# Adjusting share of C replaced by Si to reach a target mean nearest-neighbour distance in C (single layer)

A series of PBEsol calculations in VASP was undertaken to establish the share of C replaced by Si at which the mean nearest-neighbour distance of C (single layer) lies within 0.040 Å of 1.446 Å. Only the settings 0, 37.5, 62.5, 87.5 and 100 % are open to calculation in the present work.

The initial run was made at 62.5 % and produced 1.855 Å. The value exceeds the target, but from one run it cannot be told which way to go. A second calculation at 100 % was carried out for this reason and yielded 2.243 Å. A straight line through the last two runs reaches the target at about 23 %. The nearest available setting is 37.5 %, which gave 1.602 Å. The last step went in the right direction but not far enough, so the next run was made further on, at 0 %. It gave 1.421 Å. The result is within the tolerance, so no further runs are required. If the runs are interpolated, 1.446 Å exactly is expected at approximately 5.2 %.

A summary of every run described above follows, listed in the order in which the runs were completed.

```
share replaced (%)  mean nearest-neighbour distance (Å)
62.5                                              1.855
100                                               2.243
37.5                                              1.602
0                                                 1.421
```